# A target basal-plane lattice thermal conductivity at 300 K among crystals that contain gallium

Problem: which of 12 crystals that contain gallium has a basal-plane lattice thermal conductivity at 300 K of 80.0 W/(m K), within 3.0 W/(m K)? The basal-plane lattice thermal conductivity at 300 K is calculated with r2SCAN in the unnamed code, one candidate at a time.

For each candidate, the mean atomic mass is already available:

| candidate | mean atomic mass (u) |
|---|---|
| GaAl3N4 (P6_3mc) | 25.84 |
| AlGa3Sb4 (P3m1) | 90.40 |
| Al3Ga2P5 (I-4m2) | 37.53 |
| GaB2P3 (P3m1) | 30.71 |
| AlGa4Sb5 (R3m) | 91.47 |
| Al3Ga2InP6 (P3m1) | 43.42 |
| Al5GaSb6 (P3m1) | 77.93 |
| Ga7Sb3As4 (R3m) | 82.36 |
| Al3GaIn2P6 (P3m1) | 47.18 |
| Al3Ga2As5 (I-4m2) | 59.50 |
| Al3Ga2Sb5 (I-4m2) | 82.92 |
| Ga3InAs2P2 (P3m1) | 66.97 |

Earlier results for crystals that contain gallium show that those with a higher mean atomic mass mostly have a lower basal-plane lattice thermal conductivity at 300 K. This guides the choice of the next candidate. For Al3Ga2InP6, the first candidate, the calculated basal-plane lattice thermal conductivity at 300 K is 45.3 W/(m K). Too low. Next is a crystal with a lower mean atomic mass, namely GaAl3N4 (25.84 u), which gives 124.6 W/(m K). A straight line through the last two results puts the target at a mean atomic mass of about 35.73 u. Of the remaining candidates, Al3Ga2P5 comes nearest (37.53 u). It gives 49.8 W/(m K). Fitting a straight line to the last two results gives a mean atomic mass of roughly 32.81 u. Of those left, GaB2P3 (30.71 u) is nearest, and its value is 84.2 W/(m K). The search ends without a match. From the results so far and the rule that guided the search, the wanted crystal should have a mean atomic mass between 30.71 u and 37.53 u, but none of the untried candidates falls in that interval. The closest result was that of GaB2P3, at 84.2 W/(m K).